## Which pressure gives Al4Te2SeS (P3m1) the wanted lattice parameter c

The lattice parameter c of Al4Te2SeS (P3m1) was to be brought to 16.05 Å, within 0.03 Å, by choosing the pressure. Each run used LDA in GPAW 26.7.0. Runs were possible only at 0, 0.5, 1 and 2 GPa.

A first calculation at 0 GPa returned 16.29 Å. The last value came out too high. As pressure usually shortens the lattice parameters, the appropriate side was clear, and 1 GPa produced 15.97 Å. With the target between the values at 0 GPa and 1 GPa, the next setting was 0.5 GPa. It returned 16.11 Å. Results for the neighbouring settings 0.5 GPa and 1 GPa fell on either side of 16.05 Å, both outside the tolerance, so no setting was found. Interpolating linearly gave about 0.71 GPa. The closest run was 0.5 GPa, with 16.11 Å.

The runs were carried out in the following order.

```
pressure (GPa)  c (Å)
0               16.29
1               15.97
0.5             16.11
```